# Screening point defects in crystals that contain nitrogen for a chosen defect formation energy

Which of 8 point defects in crystals that contain nitrogen has a defect formation energy of -2.9 eV, within 0.4 eV? We answer this one candidate at a time. Each calculation uses LDA in VASP. Each candidate's outward shift of the neighbours was calculated before. The values are listed here.

| candidate | crystal structure | defect | mean outward shift of neighbours (Å) |
|---|---|---|---|
| AlGa2In2N5 | R3m | Al-on-In antisite (site 2 of 2), cell of 40 atoms | -0.13 |
| Mg2SiSnN4 | I-4 | Mg vacancy (site 2 of 2), cell of 31 atoms | 0.18 |
| Al7GaN8 | Cm | N vacancy (site 2 of 8), cell of 31 atoms | -0.06 |
| HfTaCN | R3m | C-on-N antisite, cell of 28 atoms | -0.03 |
| MgGeN2 | Pna2_1 | Mg vacancy, cell of 31 atoms | 0.17 |
| AlGa2In3N6 | P31m | N vacancy (next to 1 Ga and 3 In), cell of 35 atoms | -0.09 |
| HfTiN2 | P4/mmm | Ti vacancy, cell of 31 atoms | 0.09 |
| SiGeN2O | Cc | Si-on-Ge antisite, cell of 30 atoms | -0.09 |

We limit the rule to point defects in crystals that contain nitrogen. For these, earlier results show that a larger outward shift of the neighbours mostly means a higher defect formation energy. The next candidate is chosen accordingly.

The search begins with the Mg vacancy in MgGeN2. It gives 7.1 eV. The value is too high. We choose the Al-on-In antisite in AlGa2In2N5, whose outward shift of the neighbours is smaller, at -0.13 Å. It returns -2.8 eV. This matches the target of -2.9 eV. The crystal sought is found after two runs.